A band gap to order: picking from crystals that contain tin

The search covers 13 crystals that contain tin, looking for one with a band gap of 2.91 eV, within 0.10 eV. Each candidate is calculated separately with r2SCAN in VASP.

Earlier calculations give the mean nearest-neighbour distance of each candidate, as listed below.

| candidate | structure | mean nearest-neighbour distance (Å) |
|---|---|---|
| SnS2O6 | Pa-3 | 1.598 |
| ZrTiSnPb3O9 | Cm | 2.069 |
| ScGe4Sn3 | Pm-3m | 2.853 |
| GeSn5Se6 | C2/m | 2.915 |
| ZnRu2Sn | P4/mmm | 2.671 |
| W3SnC | Pm-3m | 2.272 |
| Si3Ge2Sn | P3m1 | 2.410 |
| BeAg2SnSe4 | I-42m | 2.401 |
| SiSn3O8 | C2/m | 1.899 |
| Pd3Pt2Ge2Sn3 | P3m1 | 2.608 |
| HfSnS4 | I-4m2 | 2.512 |
| Si4SnC5 | I-4m2 | 1.924 |
| TaSiSnC | Pmm2 | 2.135 |

Among crystals that contain tin, a larger mean nearest-neighbour distance has mostly gone with a smaller band gap in earlier results, and the search uses this to pick candidates.

1. We begin with BeAg2SnSe4. Its band gap comes out as 0.16 eV.
2. The result is too low. Aiming higher, we pick a candidate with a smaller mean nearest-neighbour distance, namely SnS2O6 with 1.598 Å, and obtain 2.98 eV.

This crystal meets the target, and the search stops here.